At which pressure does the lattice parameter b of Cd5TeSeS3 (Imm2) reach 4.2185 Å, within 0.0070 Å? This section answers the question with PBE calculations in VASP 6.6.1. Keep in mind that the settings are fixed in advance. Only 0, 2, 4, 6 and 8 GPa can be used.

At 0 GPa, the first run gives a value of 4.3396 Å. To correct a value that is too high, we use the fact that pressure usually shortens the lattice parameters. This leads to 4 GPa, and the run gives 4.2469 Å. A straight line through the last two runs reaches the target at about 5.2 GPa. The nearest available setting is 6 GPa, which gives 4.2139 Å. With this result close enough to 4.2185 Å, the search ends after three runs.